## Setting the biaxial strain in the (110) plane to match a wanted band gap for CaF2 (fluorite)

We want to find the biaxial strain in the (110) plane at which CaF2 (fluorite) has a band gap of 7.844 eV, give or take 0.030 eV. The runs use r2SCAN in the unnamed code. Calculations are possible at -3, -1.5, 0, +1.5 and +3 %, and at no other settings.

The first run, at 0 %, gives 8.032 eV. That is too high, and one run does not tell us which way to go, so we try -3 % next. It gives 8.108 eV. Wrong direction. On the other side, at +1.5 %, the run gives 7.900 eV. From the last two runs, a linear estimate lands at about +2.7 %. The closest setting we have is +3 %. There the value is 7.764 eV. The closest result is 7.900 eV, from +1.5 %, but it is still outside the tolerance. The target 7.844 eV lies between the results for the neighbouring settings +1.5 % and +3 %, and a linear estimate places it at about +2.1 %.